Using PBEsol in GPAW 26.7.0, we searched for the pressure at which the mean nearest-neighbour distance of CdGeAs4P2 (P-6m2) came to 2.60 Å, within 0.01 Å. For this question, the available settings were 0, 3, 6 and 12 GPa, and each run used one of these values.

A first run was made at 12 GPa. It gave 2.51 Å. At this point the value was too low. From physics, pressure usually brings the atoms closer together. Following this, 3 GPa was run next and gave 2.57 Å. A linear estimate from the last two runs put the target at about -1.5 GPa. The closest setting available was 0 GPa, and the run there gave 2.60 Å. The result was within the tolerance, and the search ended here after three runs.